This section searches for the strain along [100] under uniaxial stress that brings the mean nearest-neighbour distance of Zr3HfO8 (Amm2) to 2.082 Å, to within 0.001 Å, using SevenNet-0 calculations in SevenNet. The choice is limited to -3, -2, -1 and 0 %, since these are the only settings at which runs can be made.

The search starts at 0 %, with a result of 2.084 Å.

Here the value is too high, and stretching a crystal usually moves its atoms apart. This points to −1 % as the next setting, which yields 2.081 Å.

The target, 2.082 Å, is reached within the tolerance, so the search ends.

Interpolated between the runs, the setting that gives exactly 2.082 Å is close to −0.67 %.